Target ionisation energy for AlGa2As3 (P3m1): search over thickness of a film with (11-20) faces

The thickness of a film with (11-20) faces is sought at which AlGa2As3 (P3m1) has an ionisation energy of 5.380 eV, to within 0.020 eV. The ionisation energy is calculated with PBE+D3 using CP2K. The calculations used structures previously relaxed with PBEsol. Calculations are available only at the following settings: 4, 6, 8 and 10.1 Å.

The first run, at 10.1 Å, gives 5.061 eV. The first run used the extreme setting at one end of the available range, and its value was already too low. Only settings on one side of it could therefore raise the value, and the next run used 8 Å, which gave 5.103 eV.

The last step went in the right direction but not far enough. The next run, further on at 4 Å, gives 5.378 eV. The deviation from the target is within the tolerance. The search therefore ends.